### Tuning the volume per atom of WMoSiN (Pmm2) by strain along [010] under uniaxial stress

For WMoSiN (Pmm2), the strain along [010] under uniaxial stress is sought at which the volume per atom equals 12.994 Å³ to within 0.009 Å³. The runs are done with PBE in Quantum ESPRESSO 7.5. Runs are available only at 0, +1, +2 and +3 %.

Starting at 0 % gives a value of 12.934 Å³. So far the value was too low. The next setting, +1 %, lies on the side indicated by the fact that stretching a crystal usually gives it more volume. Its result was 12.996 Å³.

At +1 %, the value 12.996 Å³ lies within the tolerance, and the search ends after two runs. Exactly 12.994 Å³ would follow at about +0.97 %, by interpolation between the runs.